Among 13 single layers, we look for one whose effective hole mass equals 0.80 mₑ, within 0.10 mₑ, calculating one candidate after another with r2SCAN+D3(BJ) in the unnamed plane-wave code. The table below collects the band gap of the candidates from earlier calculations.

```
candidate   band gap (eV)
SiBiTe3               1.7
MgPSe3                2.5
ThTe3                 1.1
TaVMoO8               1.8
Ge3As2P               1.9
GaInS2                2.4
Sn4Se5S3              1.2
Zr2HfSe6              0.9
InTe                  2.0
Ga2SnI6               2.6
ZrHf2Se4S2            1.1
WMoSe3S               1.6
ZrHf2TiS8             1.0
```

Among single layers, a larger band gap mostly goes with a larger effective hole mass, according to earlier results. The search uses this to choose among the candidates.

A calculation on GaInS2 opens the search and returns 3.45 mₑ. To bring the result down toward the target, we choose a smaller band gap: Sn4Se5S3 with 1.2 eV, giving 0.43 mₑ. To bring the result up toward the target, we choose a larger band gap: WMoSe3S with 1.6 eV, giving 0.51 mₑ. Too low, so we turn to SiBiTe3, whose band gap of 1.7 eV is larger. It gives 0.82 mₑ. This meets the target of 0.80 mₑ, and the search stops after four runs.